This search seeks the share of Cd replaced by Zn at which the shear modulus of CdTe (zinc blende) equals 23.1 GPa within 0.8 GPa, computed with PBEsol in VASP. The accessible settings are restricted to 0, 25, 50, 75 and 100 %.

We begin at 75 % and obtain 20.4 GPa.

Too low, but the trend is not yet known. A second run at 100 % yields 24.5 GPa. The neighbouring settings 75 % and 100 % bracket the target of 23.1 GPa, but neither result is within tolerance. The closest is 100 %, with 24.5 GPa. Linear interpolation between the two reaches the target at about 91 %.